**The Debye temperature of crystals of space group Cm that contain oxygen and a search for a target value**

Our candidates are 12 crystals of space group Cm that contain oxygen. The goal is a Debye temperature of 328.53 K, within 9.00 K. Each calculation uses MACE-MPA-0 in MACE 0.3.16 and covers one crystal. Here is the volume per atom of each candidate, as found in earlier calculations.

| candidate | volume per atom (Å³) |
|---|---|
| MgZn2HgO4 | 13.672 |
| LuY3O6 | 13.573 |
| AlGaCd3SnO8 | 13.029 |
| Lu2TiNbO7 | 15.056 |
| ZnCdGe2O4 | 16.055 |
| NbGa2SbO8 | 12.931 |
| Mg2Zn3O5 | 12.326 |
| Ta2Nb4O15 | 13.414 |
| Ta4Nb2O15 | 13.370 |
| Sc2TiSnO7 | 14.149 |
| Y2ScNbO7 | 16.360 |
| ZrHfInTlO6 | 20.850 |

To choose, we use what earlier results show for crystals of space group Cm that contain oxygen. Those with a larger volume per atom mostly have a lower Debye temperature. The first candidate is Ta4Nb2O15. Its Debye temperature comes out as 365.12 K. This is too high, so we go to a crystal with a larger volume per atom. That is MgZn2HgO4, with 13.672 Å³. Its result is 302.07 K. That is too low. So next we pick a crystal with a smaller volume per atom: Ta2Nb4O15, at 13.414 Å³. It gives 326.93 K. This is the crystal we were looking for.